Pressure as a route to a target mean nearest-neighbour distance in TaVO5 (I4mm)

The question is at which pressure the mean nearest-neighbour distance of TaVO5 (I4mm) reaches 1.7671 Å, within 0.0030 Å. Calculations with PET-OMAD-S in UPET answer it. Calculations are available only at 0, 4, 8 and 16 GPa, so the answer must be chosen from these settings.

The first run, at 0 GPa, gives 1.7976 Å. It is known that pressure usually brings the atoms closer together. The present value is too high, so the search moves to 4 GPa and obtains 1.7810 Å. A linear estimate from the last two results puts the target at about 7.3 GPa, so the run is made at 8 GPa, the closest setting available, and gives 1.7660 Å. The result is within the tolerance, which ends the search after three runs.